Biaxial strain in the (010) plane as a means of fixing the mean nearest-neighbour distance of AlGaO3 (Cm)

The question is at which biaxial strain in the (010) plane the mean nearest-neighbour distance of AlGaO3 (Cm) comes to 1.843 Å to within 0.001 Å. It is answered by calculations with PBE in VASP. The protocol allows calculations at -3, -2, -1 and 0 % and at no intermediate or further settings.

First setting: −2 %. Result: 1.825 Å. The current result is too low. It is known that stretching a crystal usually moves its atoms apart, so the search moves to 0 %, where the value is 1.843 Å. This is within the tolerance, and the search ends.